Our target is a volume per atom of 11.21 Å³ for TiCrSiN (R3m), within 0.03 Å³. We vary the biaxial strain in the (0001) plane and calculate each setting with PBEsol in GPAW 26.7.0. We restrict the search to -2, -1, 0, +1 and +2 %, since these are the only settings at which a run is possible.

At 0 %, our first run yields 11.36 Å³.

The last value is too high, and stretching a crystal usually gives it more volume. So we step to -1 %, where the calculation returns 11.22 Å³. With this value inside the tolerance, the search is complete after two runs.